## Finding the share of Si replaced by As that gives Si5Ge (C2/m) a chosen lattice parameter a

Using CHGNet 0.3.0 in the chgnet package, we search for the share of Si replaced by As at which the lattice parameter a of Si5Ge (C2/m) equals 14.463 Å, give or take 0.006 Å. Calculations are available only at 0, 3.33, 5 and 10 %, so the answer has to be one of these settings.

At 0 %, the starting point, the result is 14.447 Å.

The first run used a setting at the end of the available range, and its result was too low. Only settings on one side therefore remain, and the next to try is 5 %, which gives 14.483 Å.

The linear estimate from the last two runs is about 2.2 %. The nearest setting we can use is 3.33 %, giving 14.467 Å.

That is close enough to 14.463 Å, and the search stops after three runs.